The aim here is to identify, among 12 crystals of space group Imm2 that contain sulfur, a crystal whose minimum direct gap equals 2.00 eV within 0.07 eV. Candidates are calculated one after another with LDA in SIESTA. For each candidate, the formation energy has been determined in earlier calculations. These values are collected below.

```
candidate   formation energy (eV/atom)
MgCdHg3S5                       −0.656
Zn7SeS6                         −0.924
Mo2TeS3                         −0.924
Cd4HgS5                         −0.695
ZnCd2Te2S                       −0.377
ZnCd2Hg2S5                      −0.591
Mg5TeSe2S2                      −1.269
Zn5TeSe2S2                      −0.572
W2TeS3                          −0.800
Cd5TeSe2S2                      −0.537
Mg3TeSeS                        −1.181
Mg3Se2S                         −1.348
```

The choice is guided by a trend in earlier results for crystals of space group Imm2 that contain sulfur: those with a higher formation energy mostly show a smaller minimum direct gap. For Zn5TeSe2S2, the first candidate, the calculation yields 0.96 eV. This result is too low, so a crystal with a lower formation energy is taken next: Zn7SeS6, with a formation energy of −0.924 eV/atom. It gives 2.04 eV. Accordingly, this is the crystal that was looked for, and no further candidates need be examined.